### Screening crystals of space group R-3m that contain selenium for a target Young's modulus

Which of these 12 crystals of space group R-3m that contain selenium has a Young's modulus of 38.65 GPa, within 2.00 GPa? The Young's modulus is calculated with SevenNet-l3i5 in SevenNet, one candidate at a time. From earlier calculations, the candidates have the following values of volume per atom.

```
candidate	volume per atom (Å³)
GeSb2Te2Se2	27.89
Gd2SeS	23.48
Pd3Bi2Se2	21.75
Li6SeC	11.77
AlCuSe2	22.51
Ge2SeS	21.57
Sn2SeO3	17.51
KInSe2	28.17
Sn2Se3S	27.54
Sn2Te3Se	33.78
Gd2TeSe	27.64
Sc2GeTe2Se2	29.79
```

As a guide, earlier results show that crystals of space group R-3m that contain selenium with a larger volume per atom mostly have a lower Young's modulus. The first candidate is Ge2SeS, and its Young's modulus comes out as 79.54 GPa. Too high. Moving to a larger volume per atom, the next choice is Sn2Te3Se (33.78 Å³), which yields 20.02 GPa. The last two results, joined by a straight line, suggest a volume per atom of about 29.96 Å³. Next is therefore Sc2GeTe2Se2, at 29.79 Å³, the nearest remaining candidate, giving 17.83 GPa. Against the rule of thumb, Sc2GeTe2Se2 ends up further from the target. Clearly the volume per atom is not the only thing that matters here, so the search continues. Since the result is below the target, a crystal with a smaller volume per atom comes next. Gd2SeS, at 23.48 Å³, gives 81.66 GPa. A linear estimate from the last two results points to a volume per atom of about 27.73 Å³. Gd2TeSe, at 27.64 Å³, is the nearest of those left, and its result is 58.63 GPa. Since the result is above the target, a crystal with a larger volume per atom comes next. KInSe2, at 28.17 Å³, gives 39.64 GPa. The result falls within the tolerance, so this crystal is the answer and no more candidates need checking.